The target is a density of 5.14 g/cm³ for MgGeO3 (Pnma), with a tolerance of 0.01 g/cm³. We vary the strain along [001] under uniaxial stress and calculate each setting with MACE-MPA-0 in MACE. The choice is limited to -3, -1.5, 0, +1.5 and +3 %. Runs at other settings are not possible.

A first run at 0 % yields 5.06 g/cm³. The result so far is too low, and stretching a crystal usually lowers its density. On that basis the search continues with -1.5 %, which returns 5.09 g/cm³. Drawing a straight line through the last two results, we expect the target at about -4.0 %. The nearest setting we can use is -3 %, and it gives 5.13 g/cm³. That is close enough to the target of 5.14 g/cm³, and the search stops after three runs.